Search over biaxial strain in the (010) plane for a target mean nearest-neighbour distance in Nb2O5 (Pmm2)

For Nb2O5 (Pmm2), we look for the biaxial strain in the (010) plane that gives a mean nearest-neighbour distance of 1.920 Å within 0.001 Å, using PBEsol calculations in VASP 6.6.1. We restrict the calculations to the settings -1, -0.5, 0, +0.5 and +1 %, since the setup admits no others.

Starting at 0 %, we find 1.917 Å.

The current value is too low. Since stretching a crystal usually moves its atoms apart, the search moves to +0.5 %, which gives 1.920 Å.

That meets the tolerance, so no further run is needed.